This search uses PET-OMAD-S in UPET to calculate the lattice parameter a of 12 crystals with the spinel structure, one at a time, until one comes to 9.984 Å within 0.100 Å. Here is the mean atomic mass of every candidate, which is known beforehand.

```
candidate	mean atomic mass (u)
CaCo2S4	40.9
FeNi2O4	33.9
MgIn2S4	54.6
Y2MgSe4	74.0
Si2GeN4	26.4
CaY2Se4	76.3
Sc2ZnO4	31.3
ZnGa2O4	38.4
Ag2MoO4	53.7
Lu2CdS4	84.4
Al2HgS4	54.7
Y2ZnSe4	79.9
```

Previous results for crystals with the spinel structure point to a simple pattern. Where the mean atomic mass is higher, the lattice parameter a is mostly larger as well, and the search follows that.

The search opens with MgIn2S4, and the result is 10.761 Å. The result is above the target. Moving to a lower mean atomic mass, we try CaCo2S4 (40.9 u), which gives 9.967 Å. This crystal fits the target, and the search ends here.